Aim: to find the pressure at which the density of ScB2 (P6/mmm) reaches 4.058 g/cm³, within 0.010 g/cm³. Method: LDA calculations in SIESTA. The available settings are limited to 0, 3, 6 and 12 GPa, and each run uses one of these.

At 0 GPa the first result is 3.845 g/cm³. At this stage the result is too low, and pressure raises the density. Setting 6 GPa is therefore run next. It gives 3.954 g/cm³. The last two runs, joined by a straight line, place the target at about 11.7 GPa. At 12 GPa, the nearest setting available, the result is 4.053 g/cm³. That lies within the tolerance, and no further runs are needed.